Calculations with CHGNet 0.3.0 in the chgnet package are used to determine the pressure at which AgW3 (Cmmm) attains a lattice parameter c of 9.26 Å, to within 0.01 Å. Runs are possible at no settings other than 0, 1.5, 3 and 4.5 GPa, so the question can be answered only to within the spacing of this set.

At 0 GPa, the starting point, the result is 9.35 Å. It is known that pressure usually shortens the lattice parameters. With the current value too high, this fixes the side on which the search must continue, and the run with 1.5 GPa returned 9.32 Å.

Taking the last two results as lying on a straight line gives an estimate of about 4.5 GPa for the target. The closest setting available is 4.5 GPa, where the calculation gives 9.26 Å. That is close enough to 9.26 Å, so no further run is needed.